At which share of Cd replaced by Zn does the lattice parameter a of LiCdAs (half-Heusler) come to 6.2455 Å, within 0.0200 Å? Calculations with PBE in GPAW 26.7.0 answer this. The settings that can be run are 0, 25, 50, 75 and 100 %, and nothing in between.

The first run, at 50 %, gives 6.1515 Å. With the result below the target and only one run done, the direction is unclear. A run at 25 % gives 6.2389 Å. Since this is within the tolerance, no further runs are needed. In total the search took two runs.